The question for Al6CuIr (P-6m2) is at which pressure its lattice parameter a reaches 4.3005 Å, within 0.0030 Å. I am answering it with PET-OMat-S calculations in UPET. Runs are possible only at 0, 1.5, 3 and 6 GPa, so the answer has to come from these settings.

My first calculation was at 3 GPa. The result is 4.2851 Å.

The value so far was too low. Since pressure usually shortens the lattice parameters, I moved to 1.5 GPa, on the side this points to, and obtained 4.3020 Å. This is within the tolerance, so I stopped the search after two runs.